### Searching crystals of space group Pmm2 for a specified shear modulus

This search looks for a crystal with a shear modulus of 25.35 GPa, within 0.50 GPa, among 9 crystals of space group Pmm2. Each candidate is calculated separately with Stillinger-Weber as implemented in LAMMPS. The mean nearest-neighbour distance of each candidate is known from earlier calculations and is listed below.

```json
[
  {"candidate": "Zn2Hg2Te3S", "mean nearest-neighbour distance (Å)": 2.5586},
  {"candidate": "Cd4TeSe2S", "mean nearest-neighbour distance (Å)": 2.6189},
  {"candidate": "Zn3CdTe3Se", "mean nearest-neighbour distance (Å)": 2.5747},
  {"candidate": "Zn2Cd2SeS3", "mean nearest-neighbour distance (Å)": 2.4235},
  {"candidate": "Cd4TeSe3", "mean nearest-neighbour distance (Å)": 2.6437},
  {"candidate": "Zn4TeSe3", "mean nearest-neighbour distance (Å)": 2.4853},
  {"candidate": "Hg4TeSe3", "mean nearest-neighbour distance (Å)": 2.6554},
  {"candidate": "Cd4Te3Se", "mean nearest-neighbour distance (Å)": 2.7170},
  {"candidate": "Cd2Hg2SeS3", "mean nearest-neighbour distance (Å)": 2.5448}
]
```

Within crystals of space group Pmm2, earlier results associate a larger mean nearest-neighbour distance mostly with a lower shear modulus, which guides the choice. Starting with Zn2Hg2Te3S, the calculated shear modulus is 18.94 GPa. This is below the target, so a crystal with a smaller mean nearest-neighbour distance is taken next: Zn4TeSe3, with a mean nearest-neighbour distance of 2.4853 Å. It gives 32.10 GPa. A straight line through the last two results places the target at a mean nearest-neighbour distance of about 2.5229 Å. Of the remaining candidates, Cd2Hg2SeS3 comes closest, at 2.5448 Å, and gives 29.93 GPa. The search ends without a match. Given the results so far and the rule that guided the search, the wanted crystal should have a mean nearest-neighbour distance between 2.5448 Å and 2.5586 Å, yet none of the untried candidates falls in that interval. The closest result was that of Cd2Hg2SeS3, at 29.93 GPa.